At what share of Ti replaced by Zr does the Debye temperature of HfTi3Si3Ge (Pm) reach 459 K, to within 3 K? We answer this with calculations using PET-OMAD-S in UPET. The choice is restricted to 0, 33.3, 66.7 and 100 %, since these are the only settings at which a run can be made.

At 33.3 %, the starting point, the result is 468 K. This is too high, and a single run does not tell us which way to go. A second run at 100 % gives 434 K. With the target between the values at 33.3 % and 100 %, the next setting is 66.7 %. There we find 451 K. Here the search cannot succeed. The target of 459 K falls between the results for the adjacent settings 33.3 % and 66.7 %, and neither is within the tolerance. The nearer result belongs to 66.7 % and is 451 K. A straight-line estimate puts the target at about 51 %.